# Finding the thickness of a film with (110) faces that gives LiCl (rock salt) a desired band gap

Suppose we need the band gap of LiCl (rock salt) to be 4.586 eV, within 0.030 eV. Calculations with PBE+D3 in GPAW 26.7.0 tell us which thickness of a film with (110) faces achieves this. These calculations start from structures previously relaxed with PBEsol. Calculations are available only at the following settings: 5.4, 9, 12.6 and 16.1 Å.

A first calculation at 12.6 Å yields 5.214 eV. Since the result is too high and one point says nothing about the trend, we add a run at 16.1 Å. It gives 5.237 eV.

Going in the opposite direction, to 9 Å, gives 5.106 eV, since the last step had led away from the target. That moved in the right direction without reaching the target. A run further on, at 5.4 Å, gives 4.565 eV. This is close enough to 4.586 eV to end the search, which took four runs in total.